# Matching an elastic constant C33 specification within crystals that contain magnesium

To find which of 13 crystals that contain magnesium reaches an elastic constant C33 of 188.1 GPa (within 10.0 GPa), candidates were run one by one with SevenNet-0 in SevenNet 0.13.0. From earlier calculations, the formation energy of each candidate is:

| candidate | structure | formation energy (eV/atom) |
|---|---|---|
| Mg3TeS2 | P3m1 | −1.193 |
| Mg6TeSeS4 | P3m1 | −1.273 |
| Mg2Cu3O5 | R3m | −1.321 |
| Mg5SeS4 | I4/mmm | −1.368 |
| Ba4MgCdSn2 | R-3m | −0.490 |
| MgAs2O6 | P-42_1m | −1.479 |
| Ba3Mg2HgB3O9F3 | R3 | −2.729 |
| MgZn2SnO4 | P-42m | −1.554 |
| Mg4ZnO5 | R-3m | −2.452 |
| Mg2SiGeO6 | R3 | −2.435 |
| MgGa2Te4 | I-4 | −0.516 |
| Mg3SO2 | P-3m1 | −2.083 |
| MgZnSn2O6 | R3 | −1.840 |

As earlier results for crystals that contain magnesium show, a higher formation energy usually means a lower elastic constant C33. Candidates are chosen with this in mind.

MgZn2SnO4 was calculated first and gives 116.7 GPa. Too low. Moving to a lower formation energy, the next candidate is Mg3SO2 (−2.083 eV/atom), which gives 185.8 GPa. Target of 188.1 GPa met. This crystal is the one the search was after.